This section searches 12 crystals that contain carbon for one with an elastic constant C44 of 134.1 GPa within 6.0 GPa. Each candidate's elastic constant C44 is calculated in turn with PET-OMat-S, using UPET. The candidates and their formation energy, as obtained in earlier calculations, are tabulated below.

| candidate | structure | formation energy (eV/atom) |
|---|---|---|
| VAlC2 | P6_3mc | 0.12 |
| TiNbPC | R3m | -0.81 |
| HfTa2SiC2 | P3m1 | -0.61 |
| Si5Ge5C2 | P3m1 | 0.39 |
| TaSi2SnC2 | P3m1 | 0.18 |
| HfNb2CN2 | P3m1 | -1.05 |
| TaSi6C7 | R3m | -0.15 |
| Ta2Si3C5 | R3m | -0.05 |
| Si4GeSn3C8 | R3m | 0.33 |
| PrCu3C2 | P6/mmm | 0.63 |
| MgSnTeC | R3m | 0.28 |
| TaV2SiC2 | P3m1 | -0.55 |

In earlier work on crystals that contain carbon, those with a higher formation energy were mostly found to have a lower elastic constant C44. Candidates are picked with this in mind.

First to be calculated is Si4GeSn3C8, with an elastic constant C44 of 108.1 GPa.

With the value below the target, a candidate with a lower formation energy is needed, and VAlC2 (0.12 eV/atom) gives 68.5 GPa.

VAlC2 does not follow the expected trend: its result is further from the target. The formation energy alone is therefore not a reliable guide, and the search carries on. Since the result is below the target, HfTa2SiC2 is chosen next for its lower formation energy of -0.61 eV/atom. Its result is 31.0 GPa.

With HfTa2SiC2 the value drifted away from the target instead of approaching it. This indicates that the formation energy is not the whole story, and the search continues. Since the result is below the target, HfNb2CN2 is chosen next for its lower formation energy of -1.05 eV/atom. Its result is 171.8 GPa.

A straight line through the two most recent results gives an estimated formation energy of -0.93 eV/atom for the target. TiNbPC, whose formation energy of -0.81 eV/atom is the nearest available, gives 131.9 GPa.

TiNbPC gives 131.9 GPa, close enough to 134.1 GPa. The search took five runs.